This experiment determines, with PET-OMAD-S in UPET, the biaxial strain in the (0001) plane at which Si2C3 (R3m) has a mean nearest-neighbour distance within 0.001 Å of 1.746 Å. No setting other than 0, +0.5, +1 and +1.5 % can be used in the runs.

The first run is made at +1 % and gives 1.741 Å.

At this stage the result is too low, and stretching a crystal usually moves its atoms apart. Setting +1.5 % is therefore run next. It gives 1.745 Å.

The result agrees with the target of 1.746 Å to within the tolerance, so the search is complete after two runs.